Locating the biaxial strain in the (001) plane that sets the density of MoSiGe (P4/mmm)

The aim was to find the biaxial strain in the (001) plane that brings the density of MoSiGe (P4/mmm) to 7.572 g/cm³, within 0.010 g/cm³. The calculations used MACE-MPA-0 in MACE. Runs can be performed at -0.75, 0, +0.75 and +1.5 %, and at no other setting.

The first run, at 0 %, gave 7.476 g/cm³.

So far the result is too low. It is known that stretching a crystal usually lowers its density. The search therefore moves to −0.75 %. There the value is 7.568 g/cm³. This lies within the tolerance of the target value. No further runs are needed.